This section determines the biaxial strain in the plane normal to [111] that gives Au (fcc) a volume per atom of 16.87 Å³, within 0.02 Å³, from PBEsol calculations in the unnamed code. The available settings are limited to -2.08, -1.67, -1.25, -0.42, 0, +0.42, +0.83, +1.25, +1.67 and +2.08 %.

A first run at +1.25 % gives a value of 17.16 Å³. The current value is too high. Since stretching a crystal usually gives it more volume, the next run uses 0 % and gives 17.02 Å³. The last two runs define a straight line that meets the target at about −1.34 %. We therefore calculate at −1.25 %, the nearest option, which gives 16.87 Å³. This satisfies the tolerance, and the search concludes.

The table that follows gives each run described above, in chronological order.

| strain (%) | volume per atom (Å³) |
|---|---|
| 1.25 | 17.16 |
| 0 | 17.02 |
| −1.25 | 16.87 |